# The formation energy of crystals of space group R3m that contain sulfur compared with a target value

Sought: a crystal among 9 crystals of space group R3m that contain sulfur whose formation energy is -0.895 eV/atom, within 0.040 eV/atom. The formation energy is obtained with r2SCAN+rVV10 in the unnamed code, for one candidate at a time.

The candidates are listed below together with their known mean atomic mass.

<table>
<tr><th>candidate</th><th>mean atomic mass (u)</th></tr>
<tr><td>Sc2GeS4</td><td>42</td></tr>
<tr><td>Mg4CdSe2S3</td><td>46</td></tr>
<tr><td>Hg2Pb2SeS3</td><td>124</td></tr>
<tr><td>ZnBe3Se3S</td><td>45</td></tr>
<tr><td>MoSeS</td><td>69</td></tr>
<tr><td>In4SeS3</td><td>79</td></tr>
<tr><td>MoTeS</td><td>85</td></tr>
<tr><td>Zn4CdSe2S3</td><td>63</td></tr>
<tr><td>GeSb2Te2S2</td><td>91</td></tr>
</table>

In the earlier results for crystals of space group R3m that contain sulfur, the formation energy was mostly higher for crystals whose mean atomic mass is higher. This trend guided the order in which candidates were examined. The search begins with ZnBe3Se3S, which gives -0.959 eV/atom. Since the value is too low, a candidate with a higher mean atomic mass is chosen. Mg4CdSe2S3 (46 u) gives -1.427 eV/atom. The result for Mg4CdSe2S3 has moved away from the target, against the rule of thumb, so the mean atomic mass is not all that counts. The search is continued. With the result too low, MoSeS is taken next, as its mean atomic mass of 69 u is higher. It gives -0.906 eV/atom. The target of -0.895 eV/atom is matched within the tolerance by this crystal, and the search was closed after three runs.